Lattice parameter c of Pb2TeSe (P4/mmm) as a function of pressure

Goal: find the pressure at which the lattice parameter c of Pb2TeSe (P4/mmm) equals 6.35 Å to within 0.01 Å. Method: PBE calculations in GPAW. Only the following settings can be used in a run: 0, 1, 2 and 3 GPa.

We start at 0 GPa. The result is 6.40 Å.

At this point the result is too high. It is known that pressure usually shortens the lattice parameters. Applying this, the next setting is 2 GPa, and the run gives 6.30 Å.

The linear estimate from the last two runs is about 1.0 GPa. At 1 GPa, the nearest available setting, the result is 6.35 Å.

The result meets the target of 6.35 Å within the tolerance. The search stops here.